Among 13 crystals that contain hafnium, I look for one with a formation energy of -3.5333 eV/atom, allowing 0.0900 eV/atom either way. Each candidate is calculated separately with SevenNet-0 in SevenNet. For every candidate I already know the mean atomic mass, as the following table shows.

```
candidate	mean atomic mass (u)
Hf2AlN (R-3m)	99.5
Ca2HfRuO6 (C2/m)	45.6
ZrHfCN (P4/mmm)	73.9
Zr3HfSe8 (I-42m)	90.3
HfSnPb2O6 (P4/mmm)	80.8
Sr3Zr2HfO9 (Cmmm)	51.2
ZrHf2TiO8 (P1)	52.0
Zr3HfSi4 (Pm)	70.6
Hf2Ti2NbC4N (Imm2)	60.8
ZrHf3W2N6 (R3)	89.9
HfTiN2 (Pmmn)	63.6
Y4ZrHfO10 (Amm2)	49.1
LaHfNO2 (Pmma)	72.7
```

I choose the next candidate using a trend from earlier results: in crystals that contain hafnium, a higher mean atomic mass mostly comes with a higher formation energy. First I calculate HfSnPb2O6, which gives -1.9981 eV/atom. Too high, so the next candidate should have a lower mean atomic mass. I pick ZrHf2TiO8, with 52.0 u, which gives -3.3898 eV/atom. The linear estimate from the last two results is a mean atomic mass of about 49.0 u. Among the remaining crystals, Y4ZrHfO10 with 49.1 u is nearest, and its result is -3.5489 eV/atom. With this crystal I have found the one with -3.5333 eV/atom, after three runs in all.